The aim here is to find the strain along [100] under uniaxial stress at which TaMoAs3 (C2/m) has a uniaxial stress of 1.1 GPa, within 0.1 GPa, using PET-MAD-S 1.6 calculations in UPET. Runs are possible at -1, -0.5, +0.5 and +1 % and at no other setting.

Starting at -1 % gives a value of -1.2 GPa.
Because more stretching needs more tensile stress and the current value is too low, the workflow selects -0.5 % as the next setting. It returns -0.6 GPa.
The last two runs, joined by a straight line, point to about +0.92 %. Running at the nearest available setting, +1 %, gives 1.1 GPa.
With this value inside the tolerance, the workflow finishes.